Our aim was to tune the pressure until the lattice parameter a of Sb (Pm-3m) came within 0.0010 Å of 3.0454 Å. All runs were done in SIESTA with AM05. The runs were limited to 0, 0.5, 1 and 1.5 GPa, so no other settings were available to us.

The run at 0 GPa comes out at 3.0706 Å. Since pressure usually shortens the lattice parameters and our value was too high, it made sense to try 1 GPa next. That run gave 3.0533 Å. A linear estimate based on the last two runs gives about 1.46 GPa. We ran 1.5 GPa, as close to that as possible, and obtained 3.0459 Å. We stopped here, since this result is within the tolerance. In total the search took three runs.